We have 9 films that contain hafnium and want the one with an ionisation energy of 7.2 eV, allowing 0.1 eV. The ionisation energy is calculated with PBEsol in the unnamed code for one candidate at a time.

The following table shows the mean nearest-neighbour distance for all candidates, known from earlier calculations.

| candidate | crystal structure | film | mean nearest-neighbour distance (Å) |
|---|---|---|---|
| HfCdO3(11-20) | R3c | 11.0 Å | 2.05 |
| HfO2(100) | Pca2_1 | 10.5 Å | 2.00 |
| Sr2ZrHfO6(100) | I4/m | 5.7 Å | 2.08 |
| HfNiGe(110) | half-Heusler | 8.2 Å | 2.43 |
| Ba2HfO4(001) | I4/mmm | 20.0 Å | 2.25 |
| Hf2N2O(100) | C2/m | 4.4 Å | 2.03 |
| Hf2Ti2TeO7(100) | – | 12 Å, Te at the surface | 1.97 |
| HfTiO4(100) | C2/m | 18.1 Å | 1.90 |
| La2MgHfSO5(11-20) | – | 11 Å, S at the surface | 2.13 |

For films that contain hafnium, a larger mean nearest-neighbour distance mostly goes with a lower ionisation energy, according to earlier results. This helps us decide which candidate to try.

Starting with HfCdO3(11-20), we get an ionisation energy of 6.4 eV. The result is below the target. We therefore pick a crystal with a smaller mean nearest-neighbour distance, Hf2Ti2TeO7(100) (1.97 Å), and get 5.1 eV. The result for Hf2Ti2TeO7(100) is further off, although the rule of thumb said otherwise. This shows that the mean nearest-neighbour distance does not tell the whole story. We go on. We need a higher result, which points to a smaller mean nearest-neighbour distance. HfTiO4(100), with 1.90 Å, gives 7.1 eV. The result is within the tolerance, and this crystal is the one the search was after.